Locating a prescribed elastic constant C12 within crystals of space group P3m1

We seek, among 10 crystals of space group P3m1, a crystal whose elastic constant C12 is 45.2 GPa, to within 2.0 GPa. Candidates are calculated one after another with PBE in GPAW.

The mean nearest-neighbour distance of each candidate has been calculated before. The table that follows reports these results.

```
candidate  mean nearest-neighbour distance (Å)
Zn5CdSeS5                                 2.38
Si5Ge                                     2.38
Si3SnC4                                   1.92
Na3Li3P2                                  2.69
ZnCd2S3                                   2.46
Si3PbC4                                   1.93
Si3Sn                                     2.44
Zn2CdHgS4                                 2.43
Si3GeC4                                   1.91
SnPb2SeS2                                 2.97
```

Among crystals of space group P3m1, a larger mean nearest-neighbour distance has in earlier results mostly gone together with a lower elastic constant C12. The search draws on this tendency.

1. The search starts with SnPb2SeS2. The result is 28.1 GPa.
2. The next candidate, Na3Li3P2, has a smaller mean nearest-neighbour distance of 2.69 Å, since the last result was too low. It gives 41.2 GPa.
3. This is too low, so a crystal with a smaller mean nearest-neighbour distance comes next. It is ZnCd2S3, with a mean nearest-neighbour distance of 2.46 Å, and it gives 41.8 GPa.
4. Too low a result points to a crystal with a smaller mean nearest-neighbour distance. The choice is Zn2CdHgS4, with 2.43 Å. It yields 43.6 GPa.

This meets the target of 45.2 GPa within the tolerance. The crystal sought has been found after four runs.